My goal was a lattice parameter a of 6.783 Å for MoTe4Br (P-1), within 0.006 Å, by adjusting the pressure. I did the calculations in VASP at the r2SCAN+rVV10 level. Any run I do has to be at one of 0, 1, 2 and 4 GPa, as no other settings are possible.

My first run, at 0 GPa, gave 6.853 Å. The last result was too high, and since pressure usually shortens the lattice parameters, 1 GPa was the sensible next setting. That run gave 6.819 Å. A linear estimate from the two latest runs gives about 2.1 GPa. The nearest available setting is 2 GPa, and there the result was 6.787 Å. This is close enough to 6.783 Å, and the search ended with that run.